On the biaxial strain in the (0001) plane required for a given density of CoIr (R-3m)

Calculations with PBEsol, performed in VASP 6.6.1, are used to determine the biaxial strain in the (0001) plane at which CoIr (R-3m) attains a density of 17.025 g/cm³, to within 0.030 g/cm³. The set of settings at which calculations were possible is limited to -1, -0.5, 0, +0.5 and +1 %.

A first run is made at 0 %, giving 16.759 g/cm³.

The value obtained so far is too low. Since stretching a crystal usually lowers its density, the next run uses -1 %, which gives 17.015 g/cm³. Since this agrees with the target of 17.025 g/cm³ to within the tolerance, the search concludes after two runs.